Among 10 sheets that contain tellurium, an interlayer binding energy of 0.1024 J/m², within 0.0090 J/m², is sought. Each candidate is calculated in turn with LDA in GPAW 26.7.0.

The table gives the layer spacing of every candidate from earlier calculations.

```
candidate,form,layer spacing (Å)
MoTe2,"parallel, Te over a hollow",6.89
CoTe2,"parallel, Te over a deeper Te",5.39
WTeSe,"parallel, Se over W",6.64
B2TeC,"parallel, B over Te",6.14
GaInTe2,"turned 180°, Te over In",8.46
Bi2Te2Se,"turned 180°, Te over Te",10.91
BiAsTeSe2,"parallel, Te over Se",10.33
Sb2TeSe2,"turned 180°, Se over Se",9.62
HfTeS,"turned 180°, Te over Te",6.27
WTeS,"parallel, S over W",6.41
```

For sheets that contain tellurium, earlier results link a larger layer spacing to a lower interlayer binding energy in most cases. The choice follows this rule.

First candidate: GaInTe2. Its interlayer binding energy comes out as 0.1630 J/m².

This is too high, so the next candidate has a larger layer spacing: Sb2TeSe2, with 9.62 Å. It gives 0.2636 J/m².

The result for Sb2TeSe2 moved away from the target, against the rule of thumb, so layer spacing is not all that counts. To bring the value down, a larger layer spacing was needed. Bi2Te2Se, at 10.91 Å, was calculated and returned 0.1069 J/m².

The result is within the tolerance. This crystal is the one sought, found after three runs.